Among 11 films with (001) faces that contain oxygen, one with an electron affinity of 6.26 eV, within 0.20 eV, is sought. Calculations use LAK in VASP 6.6.1, one candidate per run. Before these calculations, all structures had been relaxed with PBEsol.

Candidate band gaps from earlier calculations are tabulated below.

| candidate | crystal structure | film | band gap (eV) |
|---|---|---|---|
| CdSnO3(001) | C2/m | 7.0 Å | 1.76 |
| Ge3Sn3Se4O8(001) | – | 8 Å, Se at the surface | 0.54 |
| GeSnO4(001) | – | 8 Å, O at the surface | 1.60 |
| GeO2(001) | P4_12_12 | 9.0 Å | 2.51 |
| Ti5Se2O8(001) | – | 12 Å, Se at the surface | 0.77 |
| Ge2SnO6(001) | C2/c | 10.6 Å | 1.87 |
| TiGe2O6(001) | C2 | 5.8 Å | 3.19 |
| HfO2(001) | P2_1/c | 10.3 Å | 4.21 |
| ZrO2(001) | P4_2/mnm | 8.1 Å | 3.59 |
| SiO2(001) | rutile | 9.4 Å | 3.33 |
| SrCO3(001) | Pnma | 12.6 Å | 4.43 |

Guide for films with (001) faces that contain oxygen: a larger band gap mostly means a smaller electron affinity, according to earlier results.

First run: HfO2(001), giving 3.29 eV. The last value is too low. Moving to a smaller band gap, the next candidate is Ge2SnO6(001), with 1.87 eV. It gives 5.71 eV. Joining the last two results by a straight line gives a band gap of roughly 1.34 eV for the target. The closest candidate left is GeSnO4(001), with 1.60 eV. It gives 6.07 eV. This is the crystal sought, and the search ends.